**Screening crystals of space group C2/m by Debye temperature**

This search covers 10 crystals of space group C2/m. The goal is a Debye temperature of 371 K, within 20 K. Each candidate is calculated in turn with PET-OMat-S in UPET 0.3.1.

For reference, the table gives the mean nearest-neighbour distance of all candidates. The numbers are from earlier calculations.

```
candidate      mean nearest-neighbour distance (Å)
MnCoPd2                                      2.666
Al2NiCu3O6                                   1.869
NiCu6                                        2.521
Co2PbAs2H2O10                                1.623
Ta5VC6                                       2.203
HfTiC2                                       2.218
Ti5CN4                                       2.120
Mn2CoIr                                      2.481
TiMo2SnS8                                    2.435
WSi3O8                                       1.821
```

Earlier results for crystals of space group C2/m show a trend. Those with a larger mean nearest-neighbour distance mostly have a lower Debye temperature. This trend guides the choice of candidates.

The first candidate is Ta5VC6. Its Debye temperature comes out as 539 K. The value is too high. The next crystal, NiCu6, has a larger mean nearest-neighbour distance of 2.521 Å. The result is 368 K. This matches the target of 371 K within the tolerance. The search ends with this crystal.